This brief records a search for the thickness of a film with (110) faces that brings the minimum direct gap of InN (zinc blende) to 1.2 eV, to within 0.1 eV, using RPBE as implemented in VASP. The crystal structures had been relaxed beforehand with PBE. Only the settings 3.6, 7.1, 10.7 and 14.3 Å are accessible to the calculations.

The search begins at 7.1 Å, which gives 0.7 eV. A second run is needed to find the direction, the first value being too low. It is made at 10.7 Å and gives 0.5 eV. The value moved further from the target, so the other side is tried: at 3.6 Å, the value is 1.2 eV. With this result inside the tolerance, the search stops.

Table of all runs, listed in the order of execution:

\begin{tabular}{lr}
\hline
thickness (Å) & minimum direct gap (eV) \\
\hline
7.1 & 0.7 \\
10.7 & 0.5 \\
3.6 & 1.2 \\
\hline
\end{tabular}